**Matching a wanted mean nearest-neighbour distance within crystals of three elements**

Which of 11 crystals of three elements has a mean nearest-neighbour distance of 2.2185 Å, within 0.0300 Å? To find out, I calculated the mean nearest-neighbour distance with PBE in GPAW for one candidate after another.

For all candidates the mean atomic mass was known beforehand, as listed here.

```
candidate  structure  mean atomic mass (u)
Ti2Co3Mo3       Amm2                    70
NaTaO3          Pnma                    50
TaNb3C4        Pm-3m                    63
MnFeAs         P-62m                    62
Ge3SnC4           Pm                    48
AlBAs2           R3m                    47
ZnAlPb          P4mm                   100
Mg2AsBr         R-3m                    51
ZrCuSn2       P4/nmm                    98
Ti4PtSi3          Pm                    59
CaTa2O6        Fm-3m                    55
```

Among crystals of three elements, the earlier calculations mostly pair a higher mean atomic mass with a larger mean nearest-neighbour distance. I applied this rule only to crystals of three elements when choosing the next candidate.

The search began with Ge3SnC4, which gave a mean nearest-neighbour distance of 1.8126 Å. To bring the value up, I turned to a crystal with a higher mean atomic mass. That was TaNb3C4, at 63 u, which gave 2.2389 Å. This crystal is the one I was looking for, so the search ends here.